Question: at which pressure does the lattice parameter b of Si2N2O (Cmc2_1) reach 5.194 Å, within 0.020 Å? Calculations with PBE+D3 in CP2K answer it. Runs are possible only at 0, 5, 10 and 15 GPa.

A first run at 0 GPa yields 5.503 Å. The value so far is too high. Since pressure usually shortens the lattice parameters, the next run uses 5 GPa, which gives 5.386 Å. A straight line through the last two runs reaches the target at about 13.2 GPa. The nearest available setting, 15 GPa, gives 5.140 Å. The results at 5 GPa and 15 GPa bracket the target. The next run, at 10 GPa, gives 5.258 Å. The search ends without a match. Of 10 GPa and 15 GPa, whose results enclose the target 5.194 Å, 15 GPa is closer with 5.140 Å, but still outside tolerance. A linear estimate places the target at about 12.7 GPa.